**Finding the right strain along [0001] under uniaxial stress for a chosen basal-plane lattice thermal conductivity at 300 K in GaN (wurtzite)**

The goal is a basal-plane lattice thermal conductivity at 300 K of 228 W/(m K) for GaN (wurtzite), give or take 1 W/(m K). The question is what strain along [0001] under uniaxial stress gets there. We use PBEsol calculations in VASP to find out. Runs were possible at a fixed set of settings only. These were -3, -2, -1 and 0 %.

The search begins at -2 %, with a result of 236 W/(m K).

That is too high. One run does not show which way to go, so we try -1 %. It gives 228 W/(m K). This is close enough. At -1 %, the value is 228 W/(m K). The search took two runs.